Which of these 12 crystals of space group P-3m1 that contain carbon has a mean nearest-neighbour distance of 2.1793 Å, within 0.0100 Å? We find out by running PET-OMat-S in UPET on one candidate at a time. We already know the mean atomic mass of every candidate, so we list it here:

```
candidate   mean atomic mass (u)
CaAl2C2                     23.6
Zr2VCN2                     45.6
Cr2W4CN                    108.2
TiTa5C6                     85.4
Hf4Sn2CN                   122.2
Hf4Al2CN                    99.2
Zr3Al2W3C4                  77.3
TaAl5Si2C4                  35.0
Ta2VC3                      74.8
Ta2NbC3                     81.8
Zr2PC                       56.4
WMoC2                       76.0
```

Among crystals of space group P-3m1 that contain carbon, a higher mean atomic mass mostly goes with a larger mean nearest-neighbour distance, judging by earlier results. That guides our choice here.

We begin with Zr3Al2W3C4 and get 2.2998 Å. The result is above the target, so we go for a lower mean atomic mass. With TaAl5Si2C4, at 35.0 u, we get 2.1849 Å. That matches what we want, so this crystal is our answer.